Target for Si5Ge3C2 (I-4m2): a volume per atom of 16.33 Å³, within 0.03 Å³. I change the biaxial strain in the (001) plane and calculate each setting with PET-OMAD-S in UPET 0.3.1. The settings open to me are 0, +1, +2 and +3 %, and nothing else.

The first run, at 0 %, gives 16.14 Å³.

Result is too low. From physics, stretching a crystal usually gives it more volume. Next I ran +2 %, and it gave 16.53 Å³.

By a straight line through the last two results, the target lies at about +1.0 %. I ran the nearest setting, +1 %, and got 16.34 Å³.

+1 % gives 16.34 Å³ and meets the target of 16.33 Å³. Total: three runs.